Aim: to find which of 11 crystals of space group Cm that contain nitrogen has a band gap of 2.74 eV, within 0.09 eV. The band gap is calculated with PBEsol in CP2K, one candidate at a time.

Known mean atomic mass of the candidates:

```
candidate    mean atomic mass (u)
NbN                          53.5
TaWN2                        98.2
WN                           98.9
YInB2N4                      35.2
Y3Sc2GaN6                    42.5
Y3Sc2AlN6                    39.0
Sc3AlGaInN6                  35.9
AlGa2BN4                     29.2
Ta3VN4O4                     59.5
Y3Sc2BN6                     37.6
Ti2Nb2MoN5                   44.8
```

For crystals of space group Cm that contain nitrogen, previous results show that the band gap is mostly smaller where the mean atomic mass is higher. The next candidate is chosen with this in mind.

Candidate 1: Y3Sc2GaN6. Result: 0.28 eV. Below target. Next: AlGa2BN4, lower mean atomic mass (29.2 u). Result: 2.74 eV. This is the crystal that was sought, and the search ends.